For In4As3P (Pmm2), which biaxial strain in the (001) plane brings the volume per atom to 27.433 Å³, give or take 0.040 Å³? We find out by running GFN1-xTB in tblite 0.8.0. Only the settings -2.4, -1.2, 0, +1.2 and +2.4 % can actually be computed here.

The first run, at 0 %, gives 27.669 Å³. So far the result is too high. We know that stretching a crystal usually gives it more volume. That points us to −1.2 %, and this run gives 27.456 Å³. That is within the tolerance, so the search ends here after two runs.